The question is simple: for which strain along [001] under uniaxial stress does the mean nearest-neighbour distance of BaTiO3 (P4mm) come to 2.096 Å, within a margin of 0.001 Å? Calculations with SevenNet-0 in SevenNet 0.13.0 supply the answer. Any answer has to come from a short list, since runs are available at -4.5, -3, -1.5 and 0 % and nowhere in between.

We begin at 0 %, which yields 2.092 Å.

The search began at an extreme setting, and the result came out too low. That leaves settings on one side only. Trying -1.5 % next gives 2.096 Å.

The result is within the tolerance, so the search finishes after two runs.